We calculate the formation energy of 11 crystals of space group P4/mmm that contain copper with RPA@r2SCAN in VASP, one candidate at a time, until one comes within 0.02 eV/atom of -0.17 eV/atom. Structure relaxation was done in an earlier step, using r2SCAN.

The table below lists the mean atomic mass of each candidate, which is already known.

| candidate | mean atomic mass (u) |
|---|---|
| AlCu3 | 54.41 |
| AlCu2Mo | 62.51 |
| TaCo2Cu | 90.59 |
| Ta3Co2Cu | 120.71 |
| CuW | 123.69 |
| AlCu2W | 84.48 |
| TaAl2Cu | 74.61 |
| Ti3Co2Cu | 54.17 |
| ZnCuO2 | 40.23 |
| NbAlCu2 | 61.75 |
| AlNi2Cu | 51.98 |

The search draws on a trend seen in earlier results for crystals of space group P4/mmm that contain copper: a higher mean atomic mass mostly comes with a higher formation energy.

Our first calculation is for AlNi2Cu, with a result of -0.35 eV/atom.

Since we fell short, the next choice is AlCu2Mo, with a higher mean atomic mass of 62.51 u. Its result is 0.00 eV/atom.

A linear estimate from the last two results points to a mean atomic mass of roughly 57.40 u. We take AlCu3, at 54.41 u the nearest one left, and obtain -0.17 eV/atom.

This is the crystal we were looking for, and the search ends here.